Calculations with PET-OMat-S, carried out in UPET, are used to find the biaxial strain in the (100) plane at which Cu2GeTe3 (Imm2) has an in-plane stress of −1.412 GPa, to within 0.100 GPa. At settings other than -2, -1, +1 and +2 %, no runs could be done.

The calculation at +1 % serves as a starting point and gives 0.661 GPa. It is known that more stretching needs more tensile stress. With the current value too high, the search therefore moves to −2 %, where the result is −1.478 GPa. This result is close enough to the target of −1.412 GPa, so the search stops here, after two runs in total. By interpolation between the runs, the setting that gives exactly −1.412 GPa is about −1.91 %.